The aim is to find which of 9 crystals that contain oxygen has a density of 4.1 g/cm³, within 0.3 g/cm³. The density is calculated for one candidate at a time with LDA in SIESTA 5.4.2. Each candidate is listed below with its known mean atomic mass.

```
candidate          mean atomic mass (u)
WSO2 (P4/mmm)                        62
Li3VO4 (Pnma)                        17
ScBiO3 (R3m)                         60
NbSO (Cmmm)                          47
GaAu2BiO4 (P-3m1)                    92
WGeO4 (P4/mmm)                       53
Sr2SO (P4/mmm)                       56
TiSi2GeO8 (P3m1)                     25
Sc2Ge2O7 (C2/m)                      32
```

Among crystals that contain oxygen, a higher mean atomic mass has mostly gone together with a higher density in earlier results, and the choice was made accordingly. The first candidate is WGeO4, with a density of 9.3 g/cm³. Since the value is too high, the next candidate should have a lower mean atomic mass. TiSi2GeO8 (25 u) is chosen and gives 2.2 g/cm³. A straight line through the last two results puts the target at a mean atomic mass of about 32 u. Of the crystals left, Sc2Ge2O7 comes nearest, at 32 u, and gives 4.3 g/cm³. This is the crystal being searched for, and the search ends after three runs.